Using MACE-MPA-0 in MACE, we vary the biaxial strain in the (001) plane for RbOs2O6 (Fd-3m) until its volume per atom comes to 14.71 Å³, within 0.02 Å³. Only the settings -2.25, -1.5, -0.75 and 0 % are available for runs.

Starting at 0 %, we get 14.94 Å³. The value so far is too high. Since stretching a crystal usually gives it more volume, the next run uses -0.75 %, which gives 14.83 Å³.

From the last two runs, a linear estimate places the target at about -1.57 %. At -1.5 %, the nearest available setting, we obtain 14.71 Å³. This result is close enough to 14.71 Å³, so we stop here.